For Cu5AgPt2 (Cmmm), we look for the biaxial strain in the (010) plane that brings the strain normal to the plane to 1.49 %, allowing a deviation of 0.20 %, and we do so by running PBEsol calculations in VASP 6.6.1. In answering this, we are restricted to the settings at which a run can be made, namely -1.5, -0.75, +0.75 and +1.5 %.

At +1.5 %, the first calculation gives a value of −2.12 %. We know that a crystal that is stretched in a plane usually gets thinner across it. With the current value too low, this points us toward −0.75 %, and the run there gives 1.11 %. Going on in the same direction, to −1.5 %, because the last step did not go far enough, we obtain 2.19 %. Between the neighbouring settings −1.5 % and −0.75 % the result passes through the target of 1.49 %, but neither of them lands within the tolerance. The best we can offer is −0.75 %, at 1.11 %. A straight line through the two results suggests that the target corresponds to roughly −1.01 %.